## Setting the band gap of Ga3AlAs4 (P-4m2) by biaxial strain in the (001) plane

The question is at which biaxial strain in the (001) plane the band gap of Ga3AlAs4 (P-4m2) reaches 0.47 eV, within 0.03 eV. I answered it with PBE calculations in CP2K 2026.2. Before these calculations, the structures were relaxed with PBEsol. Any run would have to use one of -1, 0, +1 and +2 %.

Starting at 0 %, I got 0.69 eV. That is too high. One run doesn't show which way to go, so I made a second one at +2 %. It gives 0.42 eV. The results at 0 % and +2 % bracket the target. The next run was at +1 %, in between, and gives 0.56 eV. I ran out of settings to try. The target of 0.47 eV is bracketed by +1 % and +2 %, which sit next to each other. Neither result is close enough. The best available is +2 %, at 0.42 eV. Drawing a straight line between the two results, the target would fall at about +1.6 %.